The aim was to find, among 10 crystals that contain sodium, one whose band gap is 3.5 eV to within 0.1 eV. I used r2SCAN in GPAW and calculated one candidate at a time.

The following table shows, for every candidate, the formation energy known from earlier calculations.

| candidate | formation energy (eV/atom) |
|---|---|
| NaLaZrHfO6 (Cm) | −3.4873 |
| NaAgO (I4/mmm) | −0.8900 |
| Ba2Na2CS (P-6m2) | −0.2714 |
| Na4Mg4SbP3 (Cm) | −0.5531 |
| Na4SrCS (P-6m2) | −0.0139 |
| KNaPdH4 (I-4m2) | −0.3141 |
| NaMoO3F (P2_1/m) | −2.4012 |
| NaYS2 (R-3m) | −2.1826 |
| NaTeHO4 (P2_1/c) | −1.2123 |
| K3NaAg8S6 (Cm) | −0.5868 |

I relied on a trend seen in earlier results for crystals that contain sodium: where the formation energy is higher, the band gap mostly falls. For the first candidate, KNaPdH4, the band gap is 2.7 eV. Since the result is too low, the next candidate has a lower formation energy. I chose NaAgO (−0.8900 eV/atom), which gives 1.6 eV. Here the result for NaAgO went against the rule of thumb, away from the target. Since the formation energy does not settle it, the search continues. Since the result is too low, the next candidate has a lower formation energy. I chose NaMoO3F (−2.4012 eV/atom), which gives 3.6 eV. I therefore take this crystal as the answer to the search, after three runs in total.